At which biaxial strain in the (001) plane would the band gap of GaInP2 (P-4m2) come to 1.773 eV, within 0.010 eV? We answered this with HSE06@PBE runs in GPAW. The geometries used here came from an earlier relaxation with PBEsol. The search was limited to the settings for which runs were possible, namely -2, -1, 0, +1 and +2 %.

We started at 0 %, which gave 1.743 eV. As the value was too low and the direction unclear, we made a second run at +1 %. The result was 1.690 eV.

A linear estimate from the last two runs put the target near −0.6 %, so we ran at −1 %, the closest setting available. It gave 1.791 eV. The target of 1.773 eV fell between the results of two adjacent settings, −1 % and 0 %. Neither was within the tolerance, so the search found no setting. The closest result, 1.791 eV, came from −1 %. A linear estimate placed the target near −0.6 %.